Calculations with PBE in VASP tell us at which biaxial strain in the (001) plane the mean nearest-neighbour distance of ZnBeO2 (Pmn2_1) equals 1.732 Å within 0.001 Å. The available runs use -3, -2, -1 and 0 %, and nothing lies in between.

The first run, at -3 %, gives 1.711 Å. The current result is too low. Since stretching a crystal usually moves its atoms apart, the next run moves to -1 %, which gives 1.725 Å. A linear estimate from the last two runs puts the target near 0.0 %. We run the nearest available setting, 0 %, and obtain 1.732 Å. This meets the target of 1.732 Å within the tolerance, after three runs in total.